I looked for a crystal among 11 crystals of space group Amm2 with a maximum zone-centre phonon frequency without LO shift of 473.4 cm⁻¹ within 30.0 cm⁻¹, calculating one candidate at a time with PBEsol in VASP 6.6.1.

Below is the volume per atom of each candidate, taken from earlier calculations.

```
candidate   volume per atom (Å³)
RbKCu2O4                   18.40
Sr2ScNbO6                  13.26
ZnBe3O4                     8.41
Ti3SiN2                    13.33
CsRbCu2O4                  20.51
TiSi3C4                    10.98
HfTiGe2O6                  12.92
Cd3PbSe4                   30.66
HgPb3Te3Se                 31.81
BaSrZr2O6                  14.43
Ga3InSbAs3                 25.48
```

Among crystals of space group Amm2, a larger volume per atom has mostly gone with a lower maximum zone-centre phonon frequency without LO shift in earlier results. That guided the choice here.

For ZnBe3O4, the first candidate, the result is 900.4 cm⁻¹.

The value is too high, so a larger volume per atom is needed. CsRbCu2O4, at 20.51 Å³, gives 659.7 cm⁻¹.

A linear estimate through the last two results puts the volume per atom at about 29.88 Å³. The nearest remaining crystal, Cd3PbSe4 at 30.66 Å³, gives 176.0 cm⁻¹.

The linear estimate from the last two results is a volume per atom of about 24.42 Å³. The closest remaining candidate is Ga3InSbAs3, at 25.48 Å³, giving 245.2 cm⁻¹.

No crystal was found. Given the results so far and the rule that set the order of the search, the window for the volume per atom is 20.51 Å³ to 25.48 Å³. None of the remaining candidates lies in that window. The closest result: CsRbCu2O4, with 659.7 cm⁻¹.